The density of crystals that contain niobium and the search for a target value

Which of 15 crystals that contain niobium has a density of 5.4 g/cm³, within 0.3 g/cm³? To answer this, the density was calculated one candidate at a time using LDA in SIESTA 5.4.2. The table below lists the known mean atomic mass of all the candidates.

\begin{tabular}{lr}
\hline
candidate & mean atomic mass (u) \\
\hline
TiNbSeS3 (P3m1) & 52.7 \\
Zr2NbGe6 (C222) & 79.0 \\
TiNbSi4 (Amm2) & 42.2 \\
Ti2NbVS8 (Pmmm) & 41.3 \\
NbVS4 (P-6m2) & 45.3 \\
NbMoSeS3 (P3m1) & 60.7 \\
NbRe3Se4S4 (Pm) & 91.3 \\
HfTa2NbC4 (Cm) & 85.2 \\
Nb4AsP3 (P1) & 67.4 \\
Hf2Nb3N5 (I4/mmm) & 70.6 \\
Nb2MoCN2 (P3m1) & 53.6 \\
NbBi (I4\_1md) & 150.9 \\
TaNbAl6 (C2/m) & 54.5 \\
KNbO3 (P4mm) & 36.0 \\
NbVS4 (Cmmm) & 45.3 \\
\hline
\end{tabular}

Since earlier results for crystals that contain niobium show that a higher mean atomic mass generally comes with a higher density, this was used as a guide in the search. The first candidate is NbBi, whose density comes out as 11.2 g/cm³. As this is too high, a crystal with a lower mean atomic mass was needed, so HfTa2NbC4 (mean atomic mass of 85.2 u) came next and gave 12.8 g/cm³. Contrary to the rule of thumb, the result for HfTa2NbC4 went away from the target, showing that the mean atomic mass is not all that counts, and so the search carries on. Since the result is too high, I chose a crystal with a lower mean atomic mass next, namely KNbO3 (36.0 u), and it gives 4.8 g/cm³. A straight line through the last two results puts the target at a mean atomic mass of about 39.7 u. Of the remaining candidates, Ti2NbVS8 comes closest with 41.3 u, and it gives 3.7 g/cm³. This does not fit the rule of thumb, since the result for Ti2NbVS8 is further from the target, which means that more than the mean atomic mass is involved, and the search continues. Because the last result is too low, NbMoSeS3 was taken next, as its mean atomic mass of 60.7 u is higher, and the calculation gives 5.5 g/cm³. This value is sufficiently close to the target, so this crystal is the one the search was aiming for.